The question is which of 11 crystals that contain scandium has a density of states near the Fermi level of 0.543 states/eV per atom, within 0.020 states/eV per atom. The density of states near the Fermi level is calculated with PBE in VASP, one candidate at a time.

For each candidate, the volume per atom had already been calculated. These values are as follows.

| candidate | volume per atom (Å³) |
|---|---|
| ScB5P (P4mm) | 12.013 |
| KScFe2O4 (P4/mmm) | 12.860 |
| Sc3BN4 (I4/mmm) | 10.684 |
| Sc2Pb (P6_3/mmc) | 23.758 |
| ScBe5 (P6/mmm) | 10.399 |
| Sc3SnC (Pm-3m) | 18.652 |
| ScInCu2 (Heusler) | 16.607 |
| Sc4Al2CuIr (R-3m) | 18.264 |
| ScHgC2 (P4/nmm) | 16.811 |
| Y4MgScOs2 (R-3m) | 22.425 |
| ScSbSe3 (Immm) | 25.573 |

For crystals that contain scandium, earlier calculations indicate that the density of states near the Fermi level is mostly higher where the volume per atom is larger. The search made use of this.

A calculation for Sc4Al2CuIr, the first candidate, yields 0.604 states/eV per atom.

Since the value exceeds the target, the next candidate is ScInCu2, whose volume per atom is smaller at 16.607 Å³. Its result is 0.384 states/eV per atom.

The value being too low, the search turns to ScHgC2, which has a larger volume per atom (16.811 Å³). Its calculated value is 0.412 states/eV per atom.

The search ended without a match. Taken together, the results and the rule that guided the search place the sought crystal at a volume per atom between 16.811 Å³ and 18.264 Å³, yet none of the remaining candidates falls within that interval. The closest value obtained was that of Sc4Al2CuIr, at 0.604 states/eV per atom.